# Selection of crystals that contain indium by longitudinal speed of sound

The question addressed here is which of 12 crystals that contain indium has a longitudinal speed of sound of 4.8 km/s, within 0.1 km/s. The longitudinal speed of sound is calculated for one candidate at a time with PBE+D4 in CP2K 2026.2.

The following table lists the candidates together with their mean atomic mass, which is already known.

| candidate | structure | mean atomic mass (u) |
|---|---|---|
| NaCaIn3P4 | P-43m | 59 |
| AlIn2AsP2 | P3m1 | 66 |
| GaInN2 | P3m1 | 53 |
| InP | wurtzite | 73 |
| NaSrIn3P4 | P-43m | 64 |
| BaInIO2 | Cmcm | 82 |
| In3SbP2 | P3m1 | 88 |
| InBi | Pmmn | 162 |
| In3SbAsP | Cm | 95 |
| In4SbAsP2 | P-4m2 | 90 |
| InP | zinc blende | 73 |
| In3AsP2 | Imm2 | 80 |

The choice of candidates rests on earlier findings for crystals that contain indium, according to which their mean atomic masses and longitudinal speeds of sound mostly vary in opposite directions.

The first candidate is In3SbAsP, and its longitudinal speed of sound comes out at 4.0 km/s. Since the value falls short of the target, the search turns to a crystal with a lower mean atomic mass, namely AlIn2AsP2 (66 u). The result is 5.1 km/s. The value lies above the target. The next candidate is therefore InP (wurtzite), with a higher mean atomic mass of 73 u, and its calculation yields 4.8 km/s. This crystal is therefore the one sought, and the search concludes.